Target: a transverse speed of sound of 1.47 km/s ± 0.10 km/s, sought among 9 crystals of space group P4/mmm. Each candidate is a separate PET-OMat-S calculation in UPET.

Each candidate's mean atomic mass, known in advance, is as follows.

| candidate | mean atomic mass (u) |
|---|---|
| K2NbBiO6 | 47.61 |
| NaSmS2 | 59.37 |
| Ta3W | 181.67 |
| Ti2TaAlRu4 | 88.49 |
| Ti2CuW | 85.78 |
| TiNi2W | 87.27 |
| ZrHfTi2N4 | 52.68 |
| HgPt | 197.84 |
| TaNbCo6 | 78.43 |

Earlier work on crystals of space group P4/mmm suggests that their mean atomic masses and transverse speeds of sound mostly move in opposite directions, a higher mean atomic mass going with a lower transverse speed of sound. That guided the selection here.

1. The search begins with ZrHfTi2N4, whose transverse speed of sound comes out at 4.15 km/s.
2. To bring the value down, a candidate with a higher mean atomic mass is needed. HgPt, whose mean atomic mass is 197.84 u, gives 1.36 km/s.
3. Taking the last two results as points on a straight line places the target at a mean atomic mass near 192.12 u. With 181.67 u, Ta3W is the nearest remaining candidate. It gives 1.53 km/s.

That matches 1.47 km/s closely enough, so the search stops after three runs.